## Finding the strain along [100] under uniaxial stress that gives YTaSi2O8 (I-4m2) a target minimum direct gap

Which strain along [100] under uniaxial stress brings the minimum direct gap of YTaSi2O8 (I-4m2) to 3.470 eV, within 0.007 eV? The answer is sought with PBEsol in GPAW. The geometries come from an earlier relaxation with PBE. Calculations are available only at the following settings: -2, -1, 0, +1 and +2 %.

We start at 0 % and obtain 3.434 eV. This is too low, and one run does not show which way to go. A second run at +1 % gives 3.398 eV. A straight line through the last two runs reaches the target at about −1.0 %. The nearest available setting is −1 %, which gives 3.473 eV. Here the result meets the tolerance, and the search ends.